At which pressure does the mean nearest-neighbour distance of Al2GaAs2P (P3m1) reach 2.412 Å, within 0.001 Å? Calculations with PBEsol in VASP 6.6.1 answer this. Runs can be made at 0, 0.5, 1 and 2 GPa only.

The first run is made at 2 GPa. The result is 2.392 Å. The last result was too low. In general, pressure usually brings the atoms closer together. This led to 0.5 GPa as the next setting, with a result of 2.406 Å. A straight line through the last two runs reaches the target at about -0.14 GPa. The nearest available setting is 0 GPa. It gives 2.411 Å. The result lies within the tolerance. No further runs were needed.